At what shear strain between [001] and [010] does the band gap of Mg6Te5Se (C2/m) come to 1.998 eV, within a tolerance of 0.009 eV? Calculations with M05 in VASP 6.6.1 are used to find out. All structures were first relaxed with HSE06, and the properties were then calculated on those geometries. For this question the available runs cover 0, +1.2, +2.4 and +3.6 % only.

The first run, at 0 %, gives 2.043 eV. Too high at the extreme setting, so the next run moves inward. At +1.2 % the result is 2.003 eV. The result lies within the allowed deviation from the target, so the search ends after two runs.